The pressure required for a set band gap in Zn4TeSe2S (Pmm2)

Exercise: at which pressure does the band gap of Zn4TeSe2S (Pmm2) reach 1.672 eV, within 0.010 eV? We answer this with r2SCAN calculations in GPAW 26.7.0. These calculations start from structures relaxed with PBEsol. Consider only 0, 1, 2 and 4 GPa, since runs at any other setting are not possible here.

At 0 GPa, the calculation yields 1.561 eV. At the outermost setting the value is too low. The remaining candidates all lie on one side, and the next is 2 GPa. This run gives 1.672 eV. The value is accepted. In total, two runs were made.